This section determines the share of Zr replaced by W at which ZrO2 (P2_1/c) attains a formation energy of -1.59 eV/atom, within 0.09 eV/atom, using PBE calculations carried out in SIESTA. Calculations are available at 0, 25, 50, 75 and 100 % and at no other settings.

Starting at 50 % gives a value of -2.52 eV/atom. With only one value, and that one below the target, the direction of the next step is not yet known. A run at 25 % is therefore added, giving -2.97 eV/atom. Having gone in the wrong direction, the search continues on the opposite side at 100 %, where the result is -1.64 eV/atom. Here the result agrees with the target of -1.59 eV/atom to within the tolerance, and the search closes after three runs.